### Search among films with (11-20) faces for a given ionisation energy

Target: an ionisation energy of 5.09 eV, within 0.07 eV, among 15 films with (11-20) faces. Calculations run one candidate at a time, with r2SCAN in GPAW. Before these runs, all structures were relaxed using PBE.

Each candidate and its band gap, computed earlier:

| candidate | crystal structure | film | band gap (eV) |
|---|---|---|---|
| AlGaSbP(11-20) | P3m1 | 8.3 Å | 1.47 |
| CuAgCl2(11-20) | P3m1 | 7.9 Å | 1.63 |
| SiGe(11-20) | P-3m1 | 9.9 Å, H-capped | 1.35 |
| SiGe3(11-20) | P3m1 | 6.0 Å, H-capped | 2.19 |
| B2PN(11-20) | R3m | 8.7 Å | 0.56 |
| Li2ZnCdP2(11-20) | R3m | 8.4 Å | 1.45 |
| CaCuP(11-20) | P6_3/mmc | 4.0 Å | 1.14 |
| GaInP2(11-20) | P3m1 | 8.1 Å | 1.96 |
| In2SbAs(11-20) | R3m | 4.5 Å | 1.52 |
| Ge2PbTe3(11-20) | – | 13 Å, Pb at the surface | 0.68 |
| Si3Sn(11-20) | R3m | 8.1 Å, H-capped | 1.39 |
| ZnBeTeS(11-20) | R3m | 7.8 Å | 2.36 |
| ScCuS2(11-20) | P3m1 | 5.6 Å | 1.18 |
| GaAlP2(11-20) | P3m1 | 9.7 Å | 1.98 |
| BN(11-20) | wurtzite | 7.7 Å | 4.54 |

The choice follows earlier results for films with (11-20) faces: those with a larger band gap mostly have a higher ionisation energy as well.

The first candidate is CaCuP(11-20). Its ionisation energy comes out as 3.89 eV. To raise the result, the next crystal has a larger band gap: ZnBeTeS(11-20), at 2.36 eV. Its calculation gives 5.58 eV. A linear estimate from the last two results points to a band gap near 2.01 eV. The closest remaining candidate is GaAlP2(11-20), at 1.98 eV, which gives 5.90 eV. GaAlP2(11-20) breaks the rule of thumb: its result lies further from the target. The band gap does not settle everything, and the search continues. Since the value is too high, ScCuS2(11-20) is tried next for its smaller band gap of 1.18 eV. It gives 5.10 eV. This is the crystal sought, and the search ends.